### Finding a crystal with a given density of states near the Fermi level among crystals that contain silver

Which of 11 crystals that contain silver has a density of states near the Fermi level of 0.291 states/eV per atom, within 0.010 states/eV per atom? We calculate the density of states near the Fermi level for one candidate at a time, with PW91 in VASP 6.6.1. PBE provides the relaxed structures. The calculations here start from them. We already know the mean atomic mass for each candidate:

<table>
<tr><th>candidate</th><th>mean atomic mass (u)</th></tr>
<tr><td>In2Ag (I4/mcm)</td><td>112.50</td></tr>
<tr><td>GaCoAgSb (Pmn2_1)</td><td>89.57</td></tr>
<tr><td>AgAu (P4/mmm)</td><td>152.42</td></tr>
<tr><td>NiCuAg4Sn2 (Pmm2)</td><td>98.89</td></tr>
<tr><td>AgAu (R-3m)</td><td>152.42</td></tr>
<tr><td>In2NiCuAg4 (Pmm2)</td><td>97.92</td></tr>
<tr><td>In4Ag (I4/mmm)</td><td>113.43</td></tr>
<tr><td>K2CoAgF6 (Fm-3m)</td><td>35.90</td></tr>
<tr><td>AlCoAgSb (Pmn2_1)</td><td>78.89</td></tr>
<tr><td>NiCuAg4Sb2 (Pmm2)</td><td>99.65</td></tr>
<tr><td>NiCuAg4Ge2 (Pmm2)</td><td>87.37</td></tr>
</table>

Among crystals that contain silver, a higher mean atomic mass mostly goes with a lower density of states near the Fermi level, as earlier results show. This guides our next pick. First we calculate In2Ag. We get 0.417 states/eV per atom. The result lies above the target. The next candidate needs a higher mean atomic mass. We take In4Ag (113.43 u) and get 0.397 states/eV per atom. Too high. AgAu (P4/mmm) has a higher mean atomic mass, 152.42 u. Its result is 0.295 states/eV per atom. This is the crystal we are looking for, so the search ends.